## Screening cadmium-doped crystals that contain sulfur by gap between filled and empty levels

Among 9 cadmium-doped crystals that contain sulfur, I looked for one with a gap between filled and empty levels of 0.43 eV, within 0.07 eV, calculating the gap between filled and empty levels with r2SCAN+D3(BJ) in the unnamed plane-wave code for one candidate at a time.

Earlier calculations provide the change in volume per atom for all of the candidates, which I list here.

| candidate | crystal structure | defect | change in volume (%) |
|---|---|---|---|
| ZnGa2S4 | P-42m | Cd-doped, cell of 28 atoms | 2.19 |
| Bi2Sb2Te5S | Cm | Cd-doped, cell of 30 atoms | -1.16 |
| CuBS2 | I-42d | Cd-doped, cell of 40 atoms | 1.86 |
| SnS2 | P6_3mc | Cd-doped, cell of 54 atoms | -0.41 |
| Ga2S3 | P6_1 | Cd-doped, cell of 30 atoms | 1.81 |
| ZnCu2SiS4 | Pmn2_1 | Cd-doped, cell of 32 atoms | 1.65 |
| As2S3 | P2_1/c | Cd-doped, cell of 40 atoms | -0.46 |
| InS | Pnnm | Cd-doped, cell of 32 atoms | -3.08 |
| Al8Se5S3 | P3m1 | Cd-doped, cell of 48 atoms | 0.53 |

In earlier results for cadmium-doped crystals that contain sulfur, the changes in volume per atom and gaps between filled and empty levels mostly rise together, a larger change in volume per atom going with a larger gap between filled and empty levels. I used this when choosing among the candidates.

1. The search began with Cd-doped ZnCu2SiS4, which gave 1.78 eV.
2. Since this exceeds the target, I turned to a crystal with a smaller change in volume per atom, namely Cd-doped As2S3 (-0.46 %), and obtained 0.45 eV.

This crystal is therefore the one sought, found after two runs.